# Searching crystals of space group P2_1 that contain oxygen for a given density

The search covers 10 crystals of space group P2_1 that contain oxygen. For each candidate, VASP calculates the density with PBE. The target is 6.259 g/cm³, with a tolerance of 0.100 g/cm³.

Each candidate's mean atomic mass is available before the search starts. The values are as follows.

```
candidate  mean atomic mass (u)
HfSi2SnO8                  40.1
Zr2TeSO2                   62.4
LiFeP2O7                   21.5
CsAsH2O4                   34.2
HfMoO4                     56.4
WTeO6                      50.9
ZrSiN2O                    32.7
WMoO6                      47.0
HfSiN2O                    50.1
YNbO4                      41.0
```

In earlier results for crystals of space group P2_1 that contain oxygen, the mean atomic mass and the density mostly rise together. Candidates with a higher mean atomic mass are therefore expected to have a higher density. This guides the choice. The first candidate is LiFeP2O7. Its density comes out as 2.906 g/cm³. The target is higher than this result. The next choice is WMoO6, whose mean atomic mass is higher, at 47.0 u. It gives 5.417 g/cm³. Fitting a straight line to the last two results gives a mean atomic mass of about 55.6 u. Of the candidates left, HfMoO4 is closest, with 56.4 u. It yields 8.440 g/cm³. A linear estimate from the last two results points to a mean atomic mass of about 49.6 u. The closest remaining candidate is HfSiN2O, with 50.1 u. Its result is 5.252 g/cm³. From the two latest results, a linear estimate puts the target at a mean atomic mass of 52.1 u. The next candidate is WTeO6, whose mean atomic mass is 50.9 u. The calculation gives 6.239 g/cm³. The sought crystal has been found. No further candidates are checked.